## Finding the strain along [11-20] under uniaxial stress that gives Si4SnC5 (P3m1) a chosen volume per atom

The target is a volume per atom of 11.51 Å³ for Si4SnC5 (P3m1), within 0.02 Å³. The setting to vary is the strain along [11-20] under uniaxial stress. Each run uses PBEsol in VASP. We can run the calculation at 0, +1.5, +3 and +4.5 %, and at no other setting.

We start at 0 %. The result is 11.41 Å³. The value so far is too low. We know that stretching a crystal usually gives it more volume. The next setting is therefore +3 %. It gives 11.63 Å³. Draw a straight line through the last two points. It meets the target near +1.4 %. At +1.5 %, the closest setting, we get 11.52 Å³. This matches the target of 11.51 Å³ within the tolerance. The search ends after three runs.